## Which of the crystals of three elements comes closest to the wanted effective electron mass

The question here is which of 16 crystals of three elements has an effective electron mass of 2.38 mₑ, within 0.06 mₑ, where the effective electron mass is calculated with LDA in SIESTA one candidate at a time. The crystal structures used here had been relaxed beforehand with PBEsol. Earlier calculations already give the band gap of each candidate, as listed in the table below.

| candidate | structure | band gap (eV) |
|---|---|---|
| ScAl3O6 | R3 | 5.062 |
| GaInP2 | P3m1 | 0.573 |
| TaAgO3 | cubic perovskite | 1.608 |
| Ga4InP5 | R3m | 1.069 |
| Ca4PdO6 | R-3c | 1.770 |
| LiInTe | Pnma | 0.553 |
| Zn3HgTe4 | P6_3mc | 0.739 |
| Mg5ZnO6 | Cm | 2.714 |
| SiGe5N8 | R-3m | 2.025 |
| InAlN2 | P3m1 | 1.093 |
| Si3GeO8 | C2/m | 3.680 |
| Mg4ZnO5 | Immm | 3.344 |
| ZrHfO4 | P2_1/m | 4.123 |
| ZnSnO3 | C2/m | 1.432 |
| Ca4PdS6 | R-3c | 0.623 |
| AlBP2 | P-4m2 | 0.551 |

Since earlier results for crystals of three elements show that those with a larger band gap mostly have a larger effective electron mass, we let the band gap guide which candidate comes next.

1. The search begins with ZnSnO3, at 0.21 mₑ.
2. Below target. The next choice is ScAl3O6, with a larger band gap of 5.062 eV. Its result is 2.39 mₑ.

That matches the target of 2.38 mₑ closely enough, and this crystal is the one the search was after.